The target is a band gap of 0.5 eV, within 0.1 eV. There are 13 crystals of space group P-4m2 to choose from. Each is calculated in turn with SCAN in GPAW.

The following table lists the candidates with their mean atomic mass, known beforehand.

```
candidate	mean atomic mass (u)
Mg2Cu2SnSb	69
Al2BiAs	84
Si3Ge	39
YNbO4	41
Ga2AsP	61
NaTiCuN2	32
KTiCuN2	36
B2SbAs	55
RbTiCuN2	45
ZnBeS2	35
ZnHgSe2	106
GaAlN2	31
GaAlP2	40
```

Earlier results for crystals of space group P-4m2 show a trend. Those with a higher mean atomic mass mostly have a smaller band gap. We use this to guide the choice.

First, Ga2AsP is calculated. The result is 1.4 eV.

The result is above the target. The next choice is Al2BiAs, with a higher mean atomic mass of 84 u. It gives 0.5 eV.

This crystal meets the target. The search took two runs.